**Screening crystals that contain gallium for a given band gap**

Among 13 crystals that contain gallium, one with a band gap of 0.64 eV within 0.10 eV is sought. Each candidate is calculated separately using PBE in FLEUR. The geometries were taken from earlier relaxations with PBEsol.

The mean atomic mass of each candidate is already known and is listed below.

| candidate | structure | mean atomic mass (u) |
|---|---|---|
| AlGaO3 | R32 | 28.94 |
| AlGa2In2N5 | R-3m | 46.61 |
| ScGaO3 | P6_3/mmc | 32.54 |
| Sc2AlGaIn2N6 | Cm | 41.69 |
| Y3Sc2GaN6 | P3m1 | 42.53 |
| GaAuBi2 | P4/mmm | 171.16 |
| VGaO4 | Cmmm | 30.78 |
| CeGa2Ir2 | I4/mmm | 132.80 |
| GaCuO2 | P3m1 | 41.32 |
| YScGaInN4 | R3m | 46.80 |
| GaCu3N | Pm-3m | 54.87 |
| GaPt7 | Fm-3m | 179.41 |
| LiGaS2 | P-3m1 | 35.20 |

Earlier results for crystals that contain gallium show that those with a higher mean atomic mass mostly have a smaller band gap. This was used to guide the choice.

The first calculation is for CeGa2Ir2 and gives 0.00 eV.

The value is under the target. Next is GaCu3N, whose mean atomic mass is lower, at 54.87 u. The result is 0.00 eV.

The result is too low, so a crystal with a lower mean atomic mass is chosen next: AlGaO3, with 28.94 u. It gives 4.09 eV.

A straight line through the last two results puts the target at a mean atomic mass of about 50.81 u. Of the crystals left, YScGaInN4 comes nearest, at 46.80 u, and gives 1.01 eV.

Based on the results and the rule used to guide the search, the crystal sought should have a mean atomic mass between 46.80 u and 54.87 u. None of the remaining candidates falls within these limits, so the search was stopped. The nearest value came from YScGaInN4 (1.01 eV).